### Screening films that contain aluminium for a target electron affinity

Calculations with HSE06@PBE in GPAW, one candidate at a time, look for an electron affinity of 3.554 eV within 0.040 eV among 12 films that contain aluminium. Geometries come from a relaxation with r2SCAN.

Below are the band gaps of all candidates, as calculated earlier.

| candidate | crystal structure | film | band gap (eV) |
|---|---|---|---|
| AlSb(11-20) | wurtzite | 4.4 Å | 2.14 |
| AlP(10-10) | wurtzite | 16.7 Å | 2.57 |
| AlInAsP(11-20) | P3m1 | 4.1 Å | 2.73 |
| Al2Ga2AsP3(010) | Cm | 5.9 Å | 1.16 |
| AlIn2Sb2As(010) | Imm2 | 6.6 Å | 0.79 |
| AlGa4As5(11-20) | R3m | 8.1 Å | 1.65 |
| Al2GaAsP2(11-20) | P3m1 | 3.9 Å | 2.84 |
| AlPO4(110) | C222_1 | 10.2 Å | 7.16 |
| AlGaAsP(11-20) | P3m1 | 3.9 Å | 2.70 |
| Al2AsP(110) | Pmn2_1 | 6.8 Å | 2.51 |
| AlGa4P5(100) | Imm2 | 3.9 Å | 2.75 |
| Al2Ge2O7(001) | C2/c | 9.1 Å | 5.40 |

Among films that contain aluminium, those with a larger band gap have mostly had a smaller electron affinity in earlier results, which guides the search.

For Al2AsP(110), the first candidate, electron affinity is 3.509 eV.

Since the target is undershot, the next candidate is AlSb(11-20), whose band gap is smaller at 2.14 eV, and it returns 3.523 eV.

Match found after two runs: this crystal meets 3.554 eV within tolerance.